## Tuning the band gap of KTaO3 (cubic perovskite) by biaxial strain in the plane normal to [111]

Calculations with PBEsol in the unnamed code were used to determine at which biaxial strain in the plane normal to [111] the band gap of KTaO3 (cubic perovskite) came to 1.94 eV, within 0.01 eV. Runs were possible at 0, +0.5, +1, +1.5, +2 and +2.5 % and at no intermediate or further settings.

The first value obtained, at +1.5 %, was 2.02 eV. Too high a value had been obtained, and with only one run the direction was unclear. At +2.5 %, the second run gave 1.94 eV. The result lay within the tolerance of the target, so the search for 1.94 eV was complete after two runs.